Among 14 crystals that contain carbon, we look for one with a minimum direct gap of 0.85 eV, within 0.10 eV. The minimum direct gap is calculated for one candidate at a time with LDA in VASP 6.6.1. These calculations start from structures that had already been relaxed, using r2SCAN rather than the method applied here.

The mean atomic mass needs no new calculation, since it is known for every candidate. Here it is.

```
candidate        mean atomic mass (u)
CO2 (C222_1)                     14.7
YCN (C2/m)                       38.3
LaCO (C2/m)                      55.6
BaMgC2O6 (R-3m)                  28.2
TiSiC2 (P6_3mc)                  25.0
SrMgC4 (Cmmm)                    26.7
HfSi4C5 (I-4)                    35.1
TiSiC2 (P3m1)                    25.0
CN (Pnnm)                        13.0
Si2C3 (I-4m2)                    18.4
SnC (P3m1)                       65.4
Rb2PdC2 (P-3m1)                  60.3
ZrSiC2 (P3m1)                    35.8
CaMgC4 (Cmmm)                    18.7
```

Earlier results for crystals that contain carbon show that those with a higher mean atomic mass mostly have a smaller minimum direct gap. This trend guides the choice among the candidates.

We start with Si2C3. Its minimum direct gap is 1.55 eV. To bring the value down toward the target, we take TiSiC2 (P6_3mc), with a higher mean atomic mass of 25.0 u. Its result is 1.12 eV. A straight line through the last two results puts the target at a mean atomic mass of about 29.1 u. Of the candidates left, BaMgC2O6 comes nearest (28.2 u), and it gives 4.04 eV. The result for BaMgC2O6 moved away from the target, against the rule of thumb, so the mean atomic mass is not all that counts. The search goes on. To bring the value down toward the target, we take Rb2PdC2, with a higher mean atomic mass of 60.3 u. Its result is 1.48 eV. Too high, so we move to a higher mean atomic mass. The choice is SnC, whose mean atomic mass is 65.4 u, and its result is 0.86 eV. With this, the target of 0.85 eV is met within the tolerance, and the search among the crystals is over.